We are looking for a crystal with a band gap of 5.347 eV, within 0.200 eV, among 13 crystals that contain hafnium. The band gap of each candidate is calculated with PBE in SIESTA 5.4.2, one by one. Before these calculations, the structures had been relaxed with PBEsol.

The mean atomic mass of every candidate is already known:

| candidate | mean atomic mass (u) |
|---|---|
| ZrHfAu4 (C2/m) | 176 |
| ZrHf3S8 (P1) | 74 |
| ZrHfNb2O8 (I-42m) | 49 |
| HfRuPb2O6 (I4mm) | 79 |
| ZrHfO4 (P2_1/c) | 56 |
| Ca2Hf4ZnSnO12 (Immm) | 59 |
| Zr3HfO8 (I-42m) | 48 |
| HfSiO4 (I4_1/amd) | 45 |
| Hf2NbAlO8 (Cmm2) | 50 |
| Zr2HfWF12 (R-3m) | 48 |
| Hf3Ti2Nb2C7 (Imm2) | 64 |
| Hf2GeO6 (C222) | 58 |
| Hf2TiNbSi4 (Pmmm) | 76 |

Past results for crystals that contain hafnium point the way, since a higher mean atomic mass in these crystals has mostly come with a smaller band gap. We start with Zr3HfO8, which comes out at 4.078 eV. That falls short of the target, which points to a lower mean atomic mass. The choice is HfSiO4, with a mean atomic mass of 45 u, and it comes out at 5.283 eV. That matches the target of 5.347 eV, so this crystal is the one the search was after.